## Finding a wanted band gap within crystals that contain gallium

The aim was to find which of 14 crystals that contain gallium had a band gap of 1.47 eV, within 0.06 eV. The band gap was calculated for one candidate at a time with PBEsol in FLEUR MaX-R8.1.

For all candidates, the mean atomic mass was known beforehand:

```
candidate   structure  mean atomic mass (u)
EuAl3Ga         I-4m2                  60.5
GaIr        CsCl type                 131.0
GaIn3O6            R3                  51.0
NbGaO4           Cmmm                  37.8
ScGaInN3         P3m1                  45.3
Ga3SbP2          P3m1                  65.5
CaGaGeH          P3m1                  45.9
Ga2SbP           R-3m                  73.0
Sc2GaN3          Immm                  33.6
KNaAlGaTe4       I222                  83.6
MnGa2Pt4Re       R-3m                 145.1
Li2AlGaO4        C2/m                  21.8
GaInO3       P6_3/mmc                  46.5
Al11Ga           Amm2                  30.5
```

The choice of candidates followed a trend seen in earlier results for crystals that contain gallium: where the mean atomic mass was higher, the band gap was mostly smaller.

The search began with Li2AlGaO4, which gave 4.75 eV.

The result lay above the target. The next candidate, GaIr, had a higher mean atomic mass (131.0 u) and gave 0.00 eV.

A straight line through the last two results put the target at a mean atomic mass of about 97.2 u. Of the remaining candidates, KNaAlGaTe4 came nearest (83.6 u) and gave 0.80 eV.

From the last two points, a straight line gave about 43.9 u for the mean atomic mass at the target. ScGaInN3, with 45.3 u, was nearest among those left and gave 1.55 eV.

Linear estimate of the mean atomic mass at the target: about 49.4 u. Nearest remaining candidate: GaIn3O6 (51.0 u). Result: 1.32 eV.

The result lay below the target. The next candidate, GaInO3, had a lower mean atomic mass (46.5 u) and gave 1.50 eV.

This crystal met the target, so the search stopped here.